The question is which of 13 crystals that contain lanthanum has a band gap of 2.618 eV, within 0.200 eV. The band gap is calculated for one candidate at a time with r2SCAN in VASP. The table below lists the volume per atom for each candidate, taken from earlier calculations.

```json
[
  {"candidate": "LaNi4Au", "structure": "P-6m2", "volume per atom (Å³)": 15.55},
  {"candidate": "KLaZrTiO6", "structure": "I-4", "volume per atom (Å³)": 12.88},
  {"candidate": "LaCuSO", "structure": "P4/nmm", "volume per atom (Å³)": 16.86},
  {"candidate": "LaPd2Sn", "structure": "P4/mmm", "volume per atom (Å³)": 21.44},
  {"candidate": "Li3LaAsP", "structure": "P3m1", "volume per atom (Å³)": 18.59},
  {"candidate": "La2YCu3O6", "structure": "C2/m", "volume per atom (Å³)": 17.12},
  {"candidate": "LaIn2BiO6", "structure": "Pmn2_1", "volume per atom (Å³)": 13.95},
  {"candidate": "Ba2LaSbO6", "structure": "Fm-3m", "volume per atom (Å³)": 16.25},
  {"candidate": "LaZrNO2", "structure": "I2_12_12_1", "volume per atom (Å³)": 14.17},
  {"candidate": "SrLaGaO4", "structure": "I4mm", "volume per atom (Å³)": 13.35},
  {"candidate": "LaAl4", "structure": "I4/mmm", "volume per atom (Å³)": 21.14},
  {"candidate": "LaZnSbO", "structure": "P4/nmm", "volume per atom (Å³)": 21.44},
  {"candidate": "LaCu2", "structure": "P6/mmm", "volume per atom (Å³)": 20.62}
]
```

Earlier results for crystals that contain lanthanum show that those with a larger volume per atom mostly have a smaller band gap, and this guides the choice.

For LaIn2BiO6, the first candidate, the band gap comes out as 3.325 eV. The value lies above the target, so the search turns to a larger volume per atom and takes LaNi4Au, at 15.55 Å³. This gives 0.000 eV. According to a straight line through the last two points, a volume per atom of about 14.29 Å³ should meet the target. The closest remaining choice, LaZrNO2 at 14.17 Å³, gives 2.657 eV. Here the search stops, since this crystal meets the target within the tolerance.